The question is which of 9 crystals of space group P4/mmm has a Fermi velocity of 4.57 ×10⁵ m/s, within 0.09 ×10⁵ m/s. The Fermi velocity is calculated one candidate at a time with revPBE in GPAW 26.7.0. Before these calculations, all structures had been relaxed with PBE. Below, the candidates are listed with their known mean atomic mass.

| candidate | mean atomic mass (u) |
|---|---|
| AlFe2Co | 49.40 |
| Fe2CoSi | 49.68 |
| FeNi | 57.27 |
| ZrHfN2 | 74.43 |
| InFe2Co | 71.36 |
| Ta2Cu | 141.82 |
| ZnFe2Co | 59.00 |
| GaFe2Co | 60.09 |
| CuRu2 | 88.56 |

Within crystals of space group P4/mmm, the mean atomic masses and Fermi velocities from earlier results mostly rise together. A higher mean atomic mass thus points to a higher Fermi velocity. This guides which candidate is tried next. The calculation for Fe2CoSi comes first. It yields 2.03 ×10⁵ m/s. This is too low. A crystal with a higher mean atomic mass is next: ZrHfN2, with 74.43 u. It gives 9.79 ×10⁵ m/s. From a linear estimate through the last two points, the target lies at a mean atomic mass of about 57.78 u. FeNi, at 57.27 u, comes closest and returns 4.61 ×10⁵ m/s. The tolerance is met by this crystal. The search took three runs in total.